# Matching a target electron affinity within films with (001) faces

We are looking for a crystal among 8 films with (001) faces with an electron affinity of 4.45 eV, give or take 0.06 eV. Each candidate is calculated in turn with PBE in CP2K. These calculations start from structures that had already been relaxed with PBEsol. Earlier calculations give the band gap for each candidate:

| candidate | crystal structure | film | band gap (eV) |
|---|---|---|---|
| SnS2(001) | Fd-3m | 10.4 Å | 0.893 |
| ZrTiO4(001) | I4_1/a | 10.4 Å | 3.061 |
| CsReN2F2(001) | C2/c | 12.2 Å | 1.666 |
| Zn2Te3O8(001) | C2/c | 17.3 Å | 3.276 |
| ZnWO4(001) | P2/c | 4.9 Å | 3.973 |
| ScAlO3(001) | Pnma | 4.9 Å | 3.382 |
| TiSiO4(001) | P2/c | 4.5 Å | 1.440 |
| TaAlO4(001) | C2/m | 18.5 Å | 3.908 |

For films with (001) faces, earlier results suggest that the band gap and the electron affinity tend to move in opposite directions: a larger band gap mostly means a smaller electron affinity. That guides which candidate to try.

The first candidate is Zn2Te3O8(001), and its electron affinity comes out as 2.53 eV. That is too low, so we pick a crystal with a smaller band gap next: SnS2(001), whose band gap is 0.893 eV. It gives 5.14 eV. A straight line through the last two results puts the target at a band gap of about 1.523 eV. Of the candidates left, TiSiO4(001) comes nearest (1.440 eV), and it gives 4.42 eV. So this crystal matches within the tolerance, and the search stops here.